Which share of Hg replaced by Be gives HgTe (zinc blende) the wanted density

At which share of Hg replaced by Be does HgTe (zinc blende) have a density of 7.8 g/cm³, within 0.1 g/cm³? The calculations below, done with PBEsol in VASP, answer this. Runs are possible only at 0, 25, 75 and 100 %.

Starting at 25 % gives 7.5 g/cm³. That is too low, and one run does not show which way to go, so the second run is at 0 %. It gives 7.9 g/cm³. The result is within the tolerance. The search is finished after two runs. An interpolation between the runs places exactly 7.8 g/cm³ at about 6.3 %.